## Locating the pressure at which CuPd (CsCl type) attains a prescribed maximum zone-centre phonon frequency without LO shift

Calculations with PET-OMAD-S in UPET 0.3.1 are used to determine the pressure at which CuPd (CsCl type) attains a maximum zone-centre phonon frequency without LO shift of 252.95 cm⁻¹, to within 2.00 cm⁻¹. At our disposal are runs at the settings 0, 4, 8, 12 and 16 GPa and at no others, and it is within this set that the answer has to be found.

A first calculation at 0 GPa yields 220.33 cm⁻¹. The search began at an end of the available settings, where the result proved too low. With every remaining option on the opposite side, the natural next step was 4 GPa, and it produced 232.45 cm⁻¹. Drawing a straight line through the last two points, one expects the target near 10.8 GPa. The run at 12 GPa, the nearest setting to this, yields 254.32 cm⁻¹. The result falls within the tolerance of the target, and the search is complete after three runs.

For reference, the table below lists every run discussed so far, arranged in the sequence in which each was made.

| pressure (GPa) | max. phonon at Γ, no LO shift (cm⁻¹) |
|---|---|
| 0 | 220.33 |
| 4 | 232.45 |
| 12 | 254.32 |